**Finding the right pressure for a target density of Zr3HfS8 (P-4m2)**

For Zr3HfS8 (P-4m2), which pressure brings the density to 4.95 g/cm³, give or take 0.01 g/cm³? We find out by running PET-MAD-S 1.6 in UPET. Calculations can be done at 0, 1.5, 3 and 6 GPa and at no other settings.

At 0 GPa, the first result is 4.67 g/cm³.

So far the result is too low. We know that pressure raises the density. That points us to 1.5 GPa, and this run gives 4.75 g/cm³.

From a linear estimate, the target should lie near 5.2 GPa. The closest setting available is 6 GPa, giving 4.96 g/cm³.

This is within the tolerance, and no further runs are needed.